Among 11 point defects in crystals that contain cadmium, we looked for one with a change in volume per atom of -0.710 %, allowing 0.100 %, and evaluated the candidates one by one with PET-OMat-S+D3(BJ) in UPET 0.3.1.

The table below lists the distance to the site's neighbours of each candidate, as known from earlier calculations.

<table>
<tr><th>candidate</th><th>crystal structure</th><th>defect</th><th>mean distance to neighbours (Å)</th></tr>
<tr><td>Cd2Si2As3P</td><td>C2</td><td>S-doped, cell of 32 atoms</td><td>2.51</td></tr>
<tr><td>MgZn4CdO6</td><td>Cm</td><td>Cl-doped, cell of 24 atoms</td><td>2.45</td></tr>
<tr><td>MgCd4Te4Se</td><td>Cm</td><td>25% Sb</td><td>2.82</td></tr>
<tr><td>ZnCdO2</td><td>R3m</td><td>25% Mg</td><td>2.01</td></tr>
<tr><td>Zn4CdS5</td><td>R3m</td><td>6.67% N</td><td>1.97</td></tr>
<tr><td>Cd4SeS3</td><td>R3m</td><td>P-doped, cell of 32 atoms</td><td>2.47</td></tr>
<tr><td>CdGeP2</td><td>I-42d</td><td>Si-doped, cell of 40 atoms</td><td>2.25</td></tr>
<tr><td>MgCd2S3</td><td>P6_3mc</td><td>Hg-doped, cell of 36 atoms</td><td>2.56</td></tr>
<tr><td>CdHgS2</td><td>P3m1</td><td>5.56% Br</td><td>2.89</td></tr>
<tr><td>ZnCdH4O4</td><td>P2/m</td><td>Al-doped, cell of 40 atoms</td><td>1.94</td></tr>
<tr><td>CdSiP2</td><td>I-42d</td><td>Pb-doped, cell of 40 atoms</td><td>2.77</td></tr>
</table>

The choice is guided by earlier results for point defects in crystals that contain cadmium, in which a larger distance to the site's neighbours mostly came with a larger change in volume per atom.

The search began with Zn4CdS5 with 6.67% N, with a result of -2.837 %. As this falls short of the target, we moved to Si-doped CdGeP2, a crystal with a larger distance to the site's neighbours (2.25 Å), which gives -0.635 %. This lies within the tolerance around the target of -0.710 %, so this crystal is the one sought, found after two runs.